### GaInTeSe (Fmmm): strain along [100] under uniaxial stress needed for a given mean nearest-neighbour distance

Looking for the strain along [100] under uniaxial stress that gives GaInTeSe (Fmmm) a mean nearest-neighbour distance of 2.771 Å (within 0.002 Å). Using PBE in CP2K. Settings are limited to 0, +1.2, +2.4 and +3.6 %. Other values cannot be run.

At +3.6 % the value is 2.785 Å.

+2.4 % is next, because stretching a crystal usually moves its atoms apart and the value so far is too high. It gives 2.770 Å.

That is within the tolerance. We stop here.